# Elastic constant C33 target across crystals that contain sodium

Which of 10 crystals that contain sodium has an elastic constant C33 of 67.6 GPa, within 5.0 GPa? Candidates are calculated one by one with PBEsol in the unnamed plane-wave code.

Earlier calculations supply formation energy for all candidates, listed below.

| candidate | structure | formation energy (eV/atom) |
|---|---|---|
| Na2TlAgO2 | I4mm | -0.81 |
| NaMoSO | R3m | -1.18 |
| ThNa2F6 | P-62m | -3.55 |
| NaIn2 | P6_3/mmc | -0.13 |
| KNa2CuO2 | I4mm | -1.11 |
| NaAlTe2 | I-42d | -0.63 |
| KNaMnCl6 | P312 | -1.37 |
| Na2LiCuTe2 | P-6m2 | -0.68 |
| NaBiO3 | R3c | -1.15 |
| Na3CrF6 | P-31c | -2.75 |

Earlier results on crystals that contain sodium show a trend: where formation energy is higher, elastic constant C33 is mostly lower. Candidates are chosen with this in mind.

Starting with NaIn2, the elastic constant C33 comes out as 24.9 GPa.

This lies below the target. A crystal with a lower formation energy is tried next: Na2TlAgO2, at -0.81 eV/atom. The result is 48.3 GPa.

A straight line through the last two results puts the target at a formation energy of about -1.37 eV/atom. Closest remaining: KNaMnCl6 (-1.37 eV/atom), giving 12.7 GPa.

The result for KNaMnCl6 moved away from the target, against the rule of thumb. Formation energy is not all that counts. Result too low. Next candidate Na3CrF6, formation energy -2.75 eV/atom, lower than before. Result 65.5 GPa.

Target met. This crystal ends the search after four runs.